The task is to find the share of Sn replaced by Pb that puts the Debye temperature of SiGeSn (Cm) at 214.25 K, with a tolerance of 3.00 K. We calculate with MACE-MPA-0, using MACE 0.3.16. The available settings are 25, 50, 75 and 100 %. There are no runs at any other setting.

First run, at 25 %: 239.76 K. We started at one end of the settings and landed too high. So the search continues on the only side left, with 75 %, giving 201.18 K. A linear estimate from the last two runs gives about 58 %. The closest available setting is 50 %, and it gives 215.70 K. Inside the tolerance. The search finishes after three runs.